The formation energy of crystals that contain titanium: locating a target value

Exercise: which of 8 crystals that contain titanium has a formation energy of −0.8360 eV/atom, within 0.0400 eV/atom? The formation energy is calculated with r2SCAN+D3(BJ) in VASP, one candidate at a time.

The table lists the known mean atomic mass of each candidate.

```
candidate            mean atomic mass (u)
Ti4Te5Se3 (Pm)                         89
TiPt3Se8 (C2/m)                       105
TiSnS4 (Cm)                            49
ZrHf2TiBr4N4 (Fmm2)                    73
HfTiS4 (P2/m)                          59
ZrTi3Se4S4 (Cm)                        57
Ti2Re2Se7S (P3m1)                      88
TiTeSe2 (Pm)                           83
```

What do earlier results tell us? For crystals that contain titanium, the formation energy is mostly higher when the mean atomic mass is higher. We pick candidates with this in mind.

1. The search begins with TiSnS4, which gives −1.0046 eV/atom.
2. This is too low. So we pick a crystal with a higher mean atomic mass: ZrTi3Se4S4, with 57 u. It gives −1.4917 eV/atom.
3. The value for ZrTi3Se4S4 went away from the target. The mean atomic mass is clearly not the only factor. The search continues. We are too low. A crystal with a higher mean atomic mass should help. TiTeSe2 has 83 u and gives −0.8262 eV/atom.

This crystal meets the target of −0.8360 eV/atom. We stop after three runs.